The candidates are 16 crystals that contain silver. The goal is a density of 18.13 g/cm³, within 0.50 g/cm³. We calculate the density of one candidate after another, with PET-OMat-S in UPET 0.3.1.

Known values of the mean atomic mass for all candidates:

```
candidate           mean atomic mass (u)
Ag2AuAsS4 (P-42m)                     77
Al4Ni3Ag (P4/mmm)                     49
K2TlAgF6 (Fm-3m)                      50
NaLi2AgSe2 (P-4m2)                    50
CdAg2SnSe4 (I-42m)                    95
In2AgAu3 (C2/m)                      155
K2LuAgCl6 (Fm-3m)                     57
LiAg2H6 (P321)                        25
In3Ag4Sn (Pmm2)                      112
Ti3Ag5 (P4/mmm)                       85
Ag4PtIr3 (P-6m2)                     150
AlCu2Ag (P2/m)                        65
CdCuAgSnSe4 (I-4)                     90
AgSe (zinc blende)                    93
AgPt3 (Cmmm)                         173
Sc2Ag2Sn (P4/mbm)                     85
```

For crystals that contain silver, those with a higher mean atomic mass mostly have a higher density. This guides the choice.

First candidate: LiAg2H6. Result: 4.60 g/cm³. Too low. Next is In2AgAu3, whose mean atomic mass is higher (155 u). The result is 12.79 g/cm³. This is too low, so we need a higher mean atomic mass. AgPt3 has 173 u. Its result is 18.06 g/cm³. So this is the crystal we wanted. It meets 18.13 g/cm³.